Goal: find the biaxial strain in the (001) plane at which Sr2CrAgO4 (P4/mmm) has a mean nearest-neighbour distance of 2.226 Å, within 0.003 Å. We use PBEsol calculations in VASP 6.6.1. The data set covers -1.2, 0, +1.2 and +2.4 % and no other settings.

The search begins at 0 %, with a result of 2.183 Å. The current value is too low. The next setting is +2.4 %, because stretching a crystal usually moves its atoms apart. The result is 2.226 Å. This is close enough to 2.226 Å. The search is complete.